The question here is which of 14 crystals of space group P-43m has a bulk modulus of 75 GPa, within 5 GPa. The bulk modulus is calculated one candidate at a time with PBE in GPAW. From previous calculations, the formation energy is known for all of the candidates. These values are collected in the table.

```
candidate,formation energy (eV/atom)
Li4Zn3CdAs4,-0.503
Rb4SeS4,-0.687
Si5Sn3,0.141
BaNaIn3P4,-0.265
HfSn3C4,0.527
Al4As3P,-0.517
InB3P4,0.044
Ta4GeC3,0.109
Hg4Te3Se,-0.205
Si4GeC3,0.232
Ge5C3,0.602
AlIn3As4,-0.299
Al3InAs4,-0.415
Si5Ge3,0.026
```

The choice of candidates was guided by a trend seen in earlier results for crystals of space group P-43m: those with a higher formation energy mostly have a higher bulk modulus.

1. For the first candidate, Rb4SeS4, the calculated bulk modulus is 13 GPa.
2. The result lies below the target, so Hg4Te3Se is tried next, as its formation energy is higher (-0.205 eV/atom). It gives 36 GPa.
3. This is too low, so the next candidate has a higher formation energy: Ta4GeC3, with 0.109 eV/atom. It gives 170 GPa.
4. A linear estimate points to a formation energy of about -0.114 eV/atom. Among the remaining crystals, Si5Ge3 is closest (0.026 eV/atom). For it, 78 GPa is found.

This matches the target of 75 GPa within the tolerance, so the search among the crystals ends here.